### Locating a desired value of formation energy among crystals that contain oxygen

The question is which of 11 crystals that contain oxygen has a formation energy of -0.5886 eV/atom, within 0.0600 eV/atom. The formation energy is calculated with PBE+D3(BJ) in Quantum ESPRESSO, one candidate at a time. Earlier calculations give the volume per atom for each candidate, as shown below.

| candidate | structure | volume per atom (Å³) |
|---|---|---|
| GaInO2 | R3m | 15.025 |
| MgCd2SnO4 | Amm2 | 14.908 |
| BaSrH3NO6 | P-6 | 12.310 |
| GaInO2 | P4mm | 15.259 |
| RbNaI2O8 | R3m | 29.239 |
| AlGaO3 | R3m | 10.395 |
| ZnPO3 | R3 | 14.487 |
| Sb2Se2O | P4/nmm | 21.861 |
| CdBiClO2 | P2_1/m | 19.065 |
| Au2Hg6S3O | Pmm2 | 22.675 |
| LiPO3 | R3m | 15.577 |

In earlier results for crystals that contain oxygen, the volume per atom and the formation energy mostly rise together, and this relation guided which candidate came next.

The first candidate is GaInO2 (P4mm), whose formation energy comes out as -1.0359 eV/atom. The value being too low, the search turns to CdBiClO2, which has a larger volume per atom (19.065 Å³). Its calculated value is -1.2592 eV/atom. For CdBiClO2, the value went in the opposite direction to that expected, so the volume per atom alone does not determine the outcome. As the value is below the target, Au2Hg6S3O is chosen next for its larger volume per atom of 22.675 Å³, and it gives -0.0141 eV/atom. The straight line connecting the two most recent results reaches the target at a volume per atom of about 21.009 Å³, so Sb2Se2O, with 21.861 Å³, is calculated next. It gives -0.5550 eV/atom. Its result meets the target of -0.5886 eV/atom within the tolerance, which identifies it as the crystal sought.